Among 15 films that contain sulfur, one is sought whose electron affinity equals 3.397 eV within 0.070 eV. The candidates are calculated one after the other with HSEsol in VASP 6.6.1. The crystal structures had been relaxed with PBE before these calculations. The band gap of each candidate is known from earlier calculations and is listed below.

| candidate | crystal structure | film | band gap (eV) |
|---|---|---|---|
| Al2S3(10-11) | R-3c | 5.0 Å | 2.963 |
| Cd2SeS(11-20) | P3m1 | 8.6 Å | 2.537 |
| AgBiS(010) | Pnma | 6.6 Å | 1.073 |
| Mg2SeS(11-20) | P3m1 | 10.3 Å | 3.820 |
| CuBiSCl2(100) | Cmcm | 8.0 Å | 1.971 |
| Cu6Ag2SO3(0001) | – | 12 Å, S at the surface | 2.143 |
| Al2CS(11-20) | R3m | 3.5 Å | 2.691 |
| SnPbTeS(11-20) | R3m | 4.4 Å | 1.802 |
| Si5S2O8(001) | – | 9 Å, S at the surface | 4.066 |
| CdHgSeS(11-20) | P3m1 | 4.3 Å | 2.657 |
| Li2ScBiS4(010) | C2/m | 9.5 Å | 1.812 |
| In2TeS(100) | Pmn2_1 | 6.4 Å | 0.889 |
| Rh2S3(0001) | R-3c | 10.6 Å | 1.039 |
| Li4SiGeS6(010) | Cm | 17.7 Å | 3.411 |
| GaCuS2(110) | I-42d | 7.6 Å | 2.494 |

Among films that contain sulfur, the electron affinity has in earlier results mostly fallen as the band gap rises, and the search is guided accordingly. The search begins with Li4SiGeS6(010). Its electron affinity is calculated to be 3.322 eV. To raise the result, the search moves to a smaller band gap: Al2CS(11-20), with 2.691 eV, gives 2.772 eV. The result for Al2CS(11-20) moved away from the target, contrary to the rule of thumb. The band gap is therefore not all that determines the result. The search continues. Since the value is too low, a candidate with a smaller band gap is chosen, namely SnPbTeS(11-20) (1.802 eV). The calculation gives 3.408 eV. This lies within the tolerance, and the crystal is accordingly the one sought.